## What number of layers gives Zn2PI (R3m) the band gap we are after

At what number of layers does the band gap of Zn2PI (R3m) reach 0.974 eV, to within 0.010 eV? Calculations with PBE+D3(BJ) in VASP 6.6.1 answer the question. Only certain settings are open to the calculations here, namely 1, 2, 3 and 4 layers.

We begin at 4 layers, which yields 0.932 eV. The search began at an extreme setting, and the result came out too low. That leaves settings on one side only. Trying 3 layers next gives 0.975 eV. This falls within the tolerance of the target, and the search ends after two runs.